Among 12 crystals of two elements, one with a density of 10.7 g/cm³, within 0.5 g/cm³, is sought. Candidates are calculated one at a time with PET-OMAD-S in UPET 0.3.1.

Each candidate comes with a known mean atomic mass, listed below.

```json
[
  {"candidate": "Cu3P (P6_3/mmc)", "mean atomic mass (u)": 55},
  {"candidate": "Ta8W (I4/mmm)", "mean atomic mass (u)": 181},
  {"candidate": "SnTe (R3m)", "mean atomic mass (u)": 123},
  {"candidate": "ZnO (zinc blende)", "mean atomic mass (u)": 41},
  {"candidate": "Ta3Nb (P4/mmm)", "mean atomic mass (u)": 159},
  {"candidate": "SiGe15 (P3m1)", "mean atomic mass (u)": 70},
  {"candidate": "ScS (rock salt)", "mean atomic mass (u)": 39},
  {"candidate": "Si3C (R3m)", "mean atomic mass (u)": 24},
  {"candidate": "PtAs2 (Pa-3)", "mean atomic mass (u)": 115},
  {"candidate": "Si9C5 (R3m)", "mean atomic mass (u)": 22},
  {"candidate": "In2Tl (P6/mmm)", "mean atomic mass (u)": 145},
  {"candidate": "Mg2Sn (P6_3/mmc)", "mean atomic mass (u)": 56}
]
```

Earlier results for crystals of two elements show that those with a higher mean atomic mass mostly have a higher density. This guides the choice.

Calculated first, ScS gives 3.8 g/cm³. The value is too low, so PtAs2 is tried next for its higher mean atomic mass of 115 u. It gives 10.7 g/cm³. The search therefore ends here with the crystal sought.